### Candidates with a given bulk modulus from crystals that contain aluminium

Using PET-MAD-S 1.6+D3(BJ) in UPET, the bulk modulus is calculated candidate by candidate until one of the 15 crystals that contain aluminium comes within 5 GPa of 161 GPa.

For each candidate, the formation energy is already known from earlier calculations:

```
candidate     structure  formation energy (eV/atom)
AlCuSeS              Cc                     -0.8774
AlSb           wurtzite                     -0.2161
Al2BAsP2          I-4m2                     -0.3335
Al3Ga5S8           P3m1                     -0.9375
Y3AlGa3InN8          Pm                     -1.0335
AlGa3In2AsP5         P1                     -0.4719
AlCdAgHgTe4         I-4                     -0.3860
AlGaInN3           P3m1                     -0.7605
YAlGa2N4             Pm                     -1.0829
Al3Ga2As5           R3m                     -0.5370
ZnAlBS4             I-4                     -0.9831
Al4GaInN6            P1                     -1.2495
Al2Ga2InAs5         R3m                     -0.4721
Al2SbAs             R3m                     -0.3668
AlCuTe2            P3m1                     -0.3197
```

For crystals that contain aluminium, earlier results suggest that the bulk modulus is mostly lower where the formation energy is higher. Candidates are chosen with this in mind. The search begins with Al2SbAs, which gives 60 GPa. Too low. The search turns to Y3AlGa3InN8, whose formation energy of -1.0335 eV/atom is lower, and finds 144 GPa. By a linear estimate from the last two results, the target corresponds to a formation energy of about -1.1684 eV/atom. Among those left, Al4GaInN6 is nearest with -1.2495 eV/atom. It gives 194 GPa. The last two results, joined by a straight line, point to a formation energy near -1.1069 eV/atom. Next is YAlGa2N4, whose formation energy of -1.0829 eV/atom is the closest remaining. The result is 161 GPa. With this result, the search has found its crystal.